The strain along [1-100] under uniaxial stress at which the density of AlGa2BAs4 (P3m1) reaches 4.93 g/cm³ within 0.01 g/cm³ is sought. It is determined by r2SCAN+D3(BJ) calculations with the unnamed plane-wave code. Only -4.5, -3, -1.5 and 0 % are supported as settings for new runs.

At 0 %, a value of 4.89 g/cm³ is obtained. It is known that stretching a crystal usually lowers its density. With the current value too low, -1.5 % was therefore chosen next, and 4.93 g/cm³ was obtained. This is within the tolerance, and the search ends.